This entry searches 8 crystals that contain zinc for an elastic constant C13 of 48.01 GPa, allowing a deviation of 2.00 GPa. Each candidate is calculated separately with WC in SIESTA. Earlier calculations provide the mean nearest-neighbour distance for every candidate. These values are given in the following table.

| candidate | mean nearest-neighbour distance (Å) |
|---|---|
| ZnCu2SiS4 (I-4) | 2.21 |
| Zn3TeS2 (I-4m2) | 2.41 |
| ZnSe (P4_2/mnm) | 2.44 |
| ZnO (P4_2/mnm) | 1.94 |
| Zn2TeSe (P3m1) | 2.49 |
| ZnS (P4_2/mnm) | 2.31 |
| ZnSiTe3 (R3c) | 2.70 |
| Zn3Cd2Se2S3 (R3m) | 2.42 |

For crystals that contain zinc, previous results indicate that the elastic constant C13 is mostly lower where the mean nearest-neighbour distance is larger. The choice of the next candidate is based on this trend. The first candidate is ZnO, for which the elastic constant C13 comes out as 123.66 GPa. This is too high, so a crystal with a larger mean nearest-neighbour distance is taken next: Zn2TeSe, whose mean nearest-neighbour distance is 2.49 Å. It gives 41.50 GPa. Drawing a straight line through the last two points, one expects the target at a mean nearest-neighbour distance of roughly 2.45 Å. ZnSe, with 2.44 Å, lies nearest to this and yields 47.42 GPa. The search thus ends with this crystal, whose value matches the target of 48.01 GPa within the tolerance.